Take 11 crystals that contain aluminium. We look for a minimum direct gap of 3.392 eV, with a tolerance of 0.100 eV. We calculate one crystal after another with LDA in CP2K 2026.2. The table below lists the volume per atom for each candidate. These values come from earlier calculations.

| candidate | structure | volume per atom (Å³) |
|---|---|---|
| AlPO4 | P6_422 | 14.011 |
| YAlN2 | P3m1 | 13.751 |
| Al2InAsP2 | I-4m2 | 22.295 |
| YAlO3 | cubic perovskite | 9.588 |
| Y2AlInN4 | P-4m2 | 14.300 |
| Al2Ga3InAs6 | P3m1 | 23.111 |
| AlGaAg2O4 | P-3m1 | 11.176 |
| YAl3N4 | Pm-3m | 10.086 |
| Al2CuPSe2 | I-4m2 | 20.571 |
| AlGa5As6 | P31m | 22.218 |
| AlGa2In2As5 | Imm2 | 24.301 |

Earlier results for crystals that contain aluminium show a trend. Those with a larger volume per atom mostly have a smaller minimum direct gap. We use this to guide the choice.

Take Al2InAsP2 first. It gives 1.678 eV.

The result is too low, so the next volume per atom should be smaller. Y2AlInN4 has 14.300 Å³. It gives 0.972 eV.

With Y2AlInN4, we got further from the target. The rule of thumb did not hold here. The volume per atom clearly is not the whole story. We fell short. So we pick YAlO3, which has a smaller volume per atom of 9.588 Å³. The result is 3.414 eV.

That is close enough to the target. This crystal is the one, and it took three runs to find.